Determination of the pressure at which ZnCdAsCl (R3m) attains a target lattice parameter a

It was to be determined at which pressure the lattice parameter a of ZnCdAsCl (R3m) comes to 4.1259 Å within 0.0020 Å. Calculations were performed with GPAW at the PBEsol level. No runs can be carried out except at 0, 0.5, 1, 1.5 and 2 GPa.

Initially, 1.5 GPa was used, and 4.0963 Å was obtained. So far the result is too low. It is known that pressure usually shortens the lattice parameters. Accordingly, 0.5 GPa is chosen as the next setting, and 4.1164 Å is obtained.

According to a straight line through the last two runs, the target lies at about 0.03 GPa. The closest setting available, 0 GPa, gave 4.1270 Å. The tolerance is met, and the search is concluded with three runs in total.